The question here is which pressure sets the volume per atom of CuGeO2 (P4/nmm) to 13.57 Å³, within 0.05 Å³, and we answer it with r2SCAN calculations in the unnamed plane-wave code. Only the settings 0, 2.5, 5 and 7.5 GPa are open to calculation.

The search begins at 0 GPa, where the result is 14.02 Å³. The value so far is too high. Since pressure lowers the volume per atom, the next run moves to 2.5 GPa, which gives 13.56 Å³. The run at 2.5 GPa gives 13.56 Å³, which meets the target of 13.57 Å³. The search takes two runs. The runs, interpolated, give about 2.45 GPa for exactly 13.57 Å³.